Which of 13 crystals of two elements has an energy of the first bright exciton of 6.105 eV, to within 0.200 eV? We calculate the energy of the first bright exciton for one candidate at a time, using HSE06+BSE in VASP 6.6.1. These calculations start from crystal structures that had been relaxed with another method, namely r2SCAN.

The following table gives the mean atomic mass of each candidate. These values are already known.

| candidate | structure | mean atomic mass (u) |
|---|---|---|
| MgO | rock salt | 20.2 |
| TiO2 | Fd-3m | 26.6 |
| CaCl2 | Pnnm | 37.0 |
| CO2 | P4_12_12 | 14.7 |
| Rb2Se | antifluorite | 83.3 |
| MgO2 | Pa-3 | 18.8 |
| Rb2O | antifluorite | 62.3 |
| BeO | zinc blende | 12.5 |
| SeO2 | P2_12_12_1 | 37.0 |
| BeO | rock salt | 12.5 |
| BeO | wurtzite | 12.5 |
| TiO2 | I4_1/amd | 26.6 |
| V2O5 | Pmmn | 26.0 |

Earlier results for crystals of two elements show that those with a higher mean atomic mass mostly have a lower energy of the first bright exciton. We use this to guide our choice. Our first calculation is for BeO (zinc blende), and it gives 8.823 eV. Too high. Following the rule of thumb, we move to a higher mean atomic mass and try CaCl2 (37.0 u), which gives 5.822 eV. Too low. Following the rule of thumb, we move to a lower mean atomic mass and try TiO2 (I4_1/amd) (26.6 u), which gives 3.599 eV. This time the rule of thumb fails: TiO2 (I4_1/amd) is further from the target than before. So mean atomic mass is not all that counts, and we keep going. We are below the target, so we go to CO2, whose mean atomic mass is lower at 14.7 u. This gives 8.252 eV. The last two results define a straight line that reaches the target at a mean atomic mass of about 20.2 u. MgO, with 20.2 u, is the closest of the remaining crystals, and it gives 5.979 eV. The result is near enough to 6.105 eV, and this crystal is the one we wanted.